# On the shear strain between [100] and [001] required for a target band gap in Sr4Sb2O (I4/mmm)

This section determines the shear strain between [100] and [001] at which the band gap of Sr4Sb2O (I4/mmm) reaches 0.919 eV, within 0.006 eV. The answer is obtained from PBE+D3(BJ) calculations in Quantum ESPRESSO 7.5. The crystal structures had been relaxed beforehand with PBEsol. The available runs are restricted to the settings 0, +2.25, +4.5 and +6.75 %.

The first run, at 0 %, gives 0.943 eV. Because the initial run was made at the extreme setting and its value was too high, the search could continue in one direction only. At +2.25 % the value is 0.920 eV. With this result the target of 0.919 eV is met within the tolerance, and the search ends.